This section locates, by PBEsol calculations in the unnamed plane-wave code, the strain along [100] under uniaxial stress for which the density of PdPt3Si4 (Pm) equals 11.30 g/cm³ within 0.01 g/cm³. Calculations are available only at -1.5, -0.75, 0, +0.75 and +1.5 %.

We begin at +1.5 %, which gives 11.22 g/cm³. The value so far is too low. Since stretching a crystal usually lowers its density, the next run used 0 %, which gave 11.27 g/cm³. A straight line through the last two runs reaches the target at about -0.90 %. The nearest available setting, -0.75 %, gives 11.30 g/cm³. With this, the search for 11.30 g/cm³ is complete after three runs.